Finding the biaxial strain in the (110) plane that gives MgZn2CdSe4 (P-42m) a chosen band gap

Using PBEsol in GPAW 26.7.0, we look for the biaxial strain in the (110) plane at which MgZn2CdSe4 (P-42m) has a band gap of 0.951 eV, give or take 0.010 eV. Before these calculations, the structures had been relaxed with PBE. Calculations are available only at the following settings: 0, +0.8, +1.6 and +2.4 %.

The first run, at +0.8 %, gives 1.038 eV. The result lies above the target. A second run at 0 % is needed to find the direction, and it gives 1.117 eV. From a straight line through the last two points, the target should lie near +1.68 %. The nearest setting we can use is +1.6 %, and it gives 0.956 eV. Since this is close enough to 0.951 eV, within the tolerance, no further runs are needed. The search took three runs in total.